### Finding the biaxial strain in the (11-20) plane that sets the volume per atom of Ta2W3CN4 (P-6m2)

The volume per atom of Ta2W3CN4 (P-6m2) should come to 11.000 Å³, give or take 0.030 Å³. We vary the biaxial strain in the (11-20) plane and compute the volume per atom with PET-OMat-S in UPET 0.3.1. The search is limited to -2, -1, 0, +1 and +2 %. Runs at other settings are not possible.

At 0 %, the first run gives 10.716 Å³. The current value is too low, and stretching a crystal usually gives it more volume. We therefore try +1 % and get 10.856 Å³. The linear estimate is about +2.0 %. We use +2 %, the nearest setting, and obtain 11.002 Å³. This lies within the tolerance of the target. The search took three runs.